# Finding the pressure that gives InGaZnO4 (R3m) a chosen lattice parameter a

The aim is a lattice parameter a of 3.260 Å for InGaZnO4 (R3m), within 0.003 Å, and the setting to vary is the pressure. Each run is an LDA calculation in VASP. The runs I have available cover 0, 2.5, 5 and 10 GPa and nothing in between.

My first calculation is at 10 GPa. It gives 3.234 Å. The value so far is too low. Since pressure usually shortens the lattice parameters, I move to 2.5 GPa, which gives 3.272 Å. From a straight line through the two latest points I estimate about 4.9 GPa. So I run at 5 GPa, the nearest setting available, and find 3.259 Å. This is close enough to the target of 3.260 Å, and the search ends after three runs.